The question was which of 9 crystals of space group R-3m has a mean nearest-neighbour distance of 2.640 Å, within 0.020 Å. The mean nearest-neighbour distance had to be calculated with PBEsol in Quantum ESPRESSO 7.5 for one candidate at a time. The table below lists the mean atomic mass of each candidate, which was known beforehand:

| candidate | mean atomic mass (u) |
|---|---|
| AlGaAu6F12 | 75 |
| TiCuO2 | 36 |
| BaSiF6 | 35 |
| Y2In3N5 | 59 |
| RhRu3 | 102 |
| Rh4SiAs | 86 |
| TaMo2B6 | 49 |
| Y2C | 63 |
| ScAlSiO | 29 |

In earlier results for crystals of space group R-3m, the mean atomic masses and mean nearest-neighbour distances mostly rise together, a higher mean atomic mass going with a larger mean nearest-neighbour distance. I used this when choosing among the candidates.

Starting with Y2C, I obtained a mean nearest-neighbour distance of 2.452 Å. To bring the value up, the next crystal needed a higher mean atomic mass. I took AlGaAu6F12, with 75 u, and the result was 2.035 Å. With AlGaAu6F12 the result moved the wrong way, contrary to expectation from the mean atomic mass. Other factors evidently play a part, and I carried on with the search. As the value was too low, I moved to RhRu3, whose mean atomic mass of 102 u is higher. It gave 2.649 Å. This is the crystal sought. The search took three runs in total.